Screening of crystals of space group Pna2_1 for a target minimum direct gap

The task is to find, among 8 crystals of space group Pna2_1, one whose minimum direct gap equals 1.588 eV within 0.090 eV. Each candidate is calculated in turn with SIESTA 5.4.2 at the vdW-DF-cx level. Earlier calculations have given the mean nearest-neighbour distance for every candidate. These values are collected below.

<table>
<tr><th>candidate</th><th>mean nearest-neighbour distance (Å)</th></tr>
<tr><td>MgGeP2</td><td>2.40</td></tr>
<tr><td>MgGeN2</td><td>1.94</td></tr>
<tr><td>MgGeAs2</td><td>2.51</td></tr>
<tr><td>MgSiP2</td><td>2.33</td></tr>
<tr><td>ZnGeN2</td><td>1.92</td></tr>
<tr><td>ZnSiN2</td><td>1.82</td></tr>
<tr><td>MgSiN2</td><td>1.84</td></tr>
<tr><td>MgSiAs2</td><td>2.43</td></tr>
</table>

Earlier results for crystals of space group Pna2_1 show that a larger mean nearest-neighbour distance mostly goes with a smaller minimum direct gap. This is used to guide the choice of candidates. For MgSiN2, the first candidate, a minimum direct gap of 4.472 eV is calculated. As the value lies above the target, MgGeAs2 is selected, having a larger mean nearest-neighbour distance of 2.51 Å. It gives 0.607 eV. A straight line through the last two results puts the target at a mean nearest-neighbour distance of about 2.34 Å. Of the candidates left, MgSiP2 comes nearest, at 2.33 Å. It gives 1.875 eV. By a straight line through the last two points, the target lies near a mean nearest-neighbour distance of 2.37 Å. MgGeP2, with 2.40 Å, comes closest and gives 1.554 eV. The search is ended here, since this crystal is the one sought. It was found after four runs.